This report tracks a search for the thickness of a film with (100) faces that brings the density of states near the Fermi level of Rh5Ru (C2/m) to 1.35 states/eV per atom within 0.01 states/eV per atom, using PBEsol in GPAW 26.7.0. At present, runs can be done only at 5.7, 11.3, 17 and 22.7 Å.

Starting at 22.7 Å gives 1.18 states/eV per atom.

Result of the first run: too low, at the end of the range of settings. The search therefore continues on the one remaining side, with 11.3 Å, which gives 1.25 states/eV per atom.

The last step went the right way but not far enough, so the next run is at 5.7 Å, further on. It gives 1.35 states/eV per atom.

The target, 1.35 states/eV per atom, is met within tolerance. Search complete.